Among 10 crystals of space group Fd-3m that contain oxygen, we look for one with a band gap of 2.961 eV, within 0.100 eV. Each candidate is calculated in turn with PBE in VASP 6.6.1. Each crystal structure had been relaxed with PBEsol beforehand.

The candidates and their known mean atomic masses are as follows.

| candidate | mean atomic mass (u) |
|---|---|
| La2Ti2O7 | 44 |
| Cd2Os2O7 | 65 |
| Nb2Hg2O7 | 64 |
| Fe3O4 | 33 |
| Cd2Re2O7 | 64 |
| Cd2Ru2O7 | 49 |
| Ca2Nb2O7 | 34 |
| KTlO2 | 69 |
| Cd2Sb2O7 | 53 |
| KAlO2 | 25 |

Previous work on crystals of space group Fd-3m that contain oxygen shows that their mean atomic masses and band gaps mostly move in opposite directions, which guides the selection. We begin with KTlO2. Its band gap comes out as 0.000 eV. This is too low, so a crystal with a lower mean atomic mass is next: Fe3O4, with 33 u. It gives 0.000 eV. To raise the result, we choose KAlO2, whose mean atomic mass of 25 u is lower. The calculation gives 2.962 eV. The search stops here, since this crystal meets the requirement. It took three runs.